The task is to find the pressure that brings the lattice parameter c of NbNiSi4 (F222) to 8.773 Å. A deviation of up to 0.005 Å is accepted. We use PET-MAD-S 1.6 in UPET 0.3.1. We can compute results at 0, 2, 4, 6 and 8 GPa, and at no other setting.

A first run at 8 GPa gives 8.667 Å. The current result is too low. Because pressure usually shortens the lattice parameters, the search turned to 6 GPa, which gave 8.692 Å. A straight line through the last two runs reaches the target at about -0.5 GPa. The nearest available setting is 0 GPa. It gives 8.774 Å. This is close enough to the target of 8.773 Å. The search stops here.